# Determination of the pressure giving a set lattice parameter a for Co7Cu2Ag3 (P3m1)

We seek the pressure that brings the lattice parameter a of Co7Cu2Ag3 (P3m1) to 2.55 Å, within 0.01 Å, using PBEsol calculations in GPAW. Given: calculations can be carried out at 0, 2.5, 5 and 10 GPa and at no intermediate or further setting.

The first run is at 0 GPa and gives 2.59 Å. The value is too high. Given that pressure usually shortens the lattice parameters, the appropriate next setting is 2.5 GPa. The run with 2.5 GPa gives 2.58 Å.

Estimate (straight line, last two runs): 10.0 GPa. Available setting closest to it: 10 GPa, with 2.55 Å. The target is 2.55 Å, and this result is within the tolerance. Total: three runs.